For GaAlN2 (R3m), the share of Ga replaced by Sc is varied until the lattice parameter c is 16.2275 Å within 0.0400 Å. Each run is a PET-MAD-S 1.6 calculation in UPET. The settings open to us are limited to 0, 33.3, 66.7 and 100 %.

Run one is at 33.3 % and gives 15.6296 Å. Too low. With one point the direction is unknown, so the next run is at 100 %, giving 16.2321 Å. Target reached within the tolerance after two runs, so no further runs are needed.